We looked for a crystal among 12 crystals that contain boron whose effective electron mass is 1.049 mₑ, within 0.020 mₑ, calculating one candidate at a time using PBEsol in Quantum ESPRESSO. The crystal structures were relaxed beforehand with PBE, a different method from the one used for the values here.

Earlier calculations give the following values of band gap for the candidates.

```
candidate	band gap (eV)
K2ZrB2O6 (R-3m)	3.462
B3SbAsP (P3m1)	0.455
K2ZrAlBO6 (R3m)	3.350
BaAl2B2O7 (R32)	4.618
B4PN3 (P-43m)	1.595
InBN2 (R3m)	0.754
InBN2 (P3m1)	0.741
B2PN (P3m1)	0.302
Al2GaBN4 (P3m1)	3.326
GaInBN3 (P3m1)	0.744
Sc2InBN4 (P3m1)	1.042
YGaBN3 (P3m1)	1.310
```

Earlier results for crystals that contain boron show that those with a larger band gap mostly have a larger effective electron mass. This guides the choice of the next candidate.

First in line is Al2GaBN4. Its effective electron mass is 0.313 mₑ. Since the value is too low, the next candidate should have a larger band gap. That is K2ZrB2O6, at 3.462 eV, and it yields 1.051 mₑ. This crystal meets the target of 1.049 mₑ and is the one we wanted. The search took two runs.